**Selecting a crystal with a prescribed elastic constant C13 from crystals of three elements**

This section searches 9 crystals of three elements for an elastic constant C13 of 39 GPa, with a tolerance of 3 GPa. Each candidate is calculated in turn with optPBE-vdW using VASP 6.6.1.

The following table reports the formation energy of each candidate from earlier calculations.

| candidate | formation energy (eV/atom) |
|---|---|
| InNi2Au (P4/mmm) | −0.093 |
| SrAgO2 (P4/mmm) | −1.711 |
| InAg2Au (P4/mmm) | −0.081 |
| InCu2Au (P4/mmm) | −0.026 |
| NaAlTe2 (I-42d) | −0.733 |
| SiSbTe3 (R-3) | −0.116 |
| AlAuTe2 (I-42d) | −0.294 |
| SnPb3O6 (R3) | −1.372 |
| CdGeN2 (R-3m) | 0.672 |

The choice of candidates is guided by earlier results for crystals of three elements, in which a higher formation energy mostly coincides with a higher elastic constant C13. For NaAlTe2, the first candidate, the calculation gives 21 GPa. This result is too low, so the next candidate has a higher formation energy: AlAuTe2, with −0.294 eV/atom. It gives 41 GPa. The result for AlAuTe2, 41 GPa, lies within the tolerance, which ends the search after two runs.